At which biaxial strain in the (0001) plane does the volume per atom of In2Se3 (P-3m1) reach 24.884 Å³, within 0.090 Å³? We answer this with PBE+D3(BJ) calculations in VASP 6.6.1. Runs can be carried out only at -3, -1.5, 0, +1.5 and +3 %, with no intermediate settings.

The first run, at 0 %, gives 25.598 Å³.
The value obtained so far is too high. It is known that stretching a crystal usually gives it more volume, so the search moves to -3 % and obtains 24.710 Å³.
With the target bracketed by -3 % and 0 %, the next run is at -1.5 %. It yields 25.155 Å³.
The search ends without a matching setting. Adjacent settings -3 % and -1.5 % bracket the target of 24.884 Å³, yet both miss the tolerance. The nearer result belongs to -3 % (24.710 Å³), and interpolation gives an estimate of about -2.4 %.